**Share of Ag replaced by Ni and the mean nearest-neighbour distance of AlAg (R-3m)**

The task is to locate the share of Ag replaced by Ni for which the mean nearest-neighbour distance of AlAg (R-3m) equals 2.646 Å, with a tolerance of 0.020 Å. All runs use PBE in VASP. Runs can be carried out at 0, 25, 50, 75 and 100 %, and at no other settings.

For the first run, at 0 %, the value obtained is 2.813 Å. Because the opening run at the extreme end of the range already produced a value above the target, the search could move in one direction only. At 50 % the result was 2.653 Å. That value is acceptable, and the search is complete.